# Selection from crystals of space group P2_1/c that contain oxygen by minimum direct gap

Among 15 crystals of space group P2_1/c that contain oxygen, the aim is a minimum direct gap of 3.514 eV (tolerance 0.100 eV). Candidates are calculated one by one using HSE06@PBE in GPAW 26.7.0. The structures used here were obtained from an earlier relaxation with r2SCAN.

The following table gives the known mean atomic mass of every candidate.

```
candidate  mean atomic mass (u)
NbAlO4                     30.6
NaHSeO4                    23.9
Zn2SiSnO6                  37.4
Na2Be2O3                   16.0
NbSbO4                     46.4
CaBiO3                     59.4
HfO2                       70.2
NaHSO4                     17.2
WO3                        58.0
Bi2O3                      93.2
HfZn2SiO6                  43.3
TaNO                       70.3
GeS2O6                     25.9
Ba2Sb2O5                   66.5
SiGeO4                     27.5
```

Among crystals of space group P2_1/c that contain oxygen, previous calculations indicate that those with a higher mean atomic mass tend to have a smaller minimum direct gap. The search uses this trend. For HfZn2SiO6, the first candidate, the minimum direct gap comes out as 5.233 eV. Since the value lies above the target, we choose HfO2, a crystal with a higher mean atomic mass (70.2 u). It returns 5.991 eV. Contrary to the expected trend, HfO2 moves the result away from the target. The mean atomic mass is clearly not the whole story. To lower the result, the search moves to a higher mean atomic mass with Bi2O3 (93.2 u), which gives 3.544 eV. This is the crystal sought, and the search ends after three runs.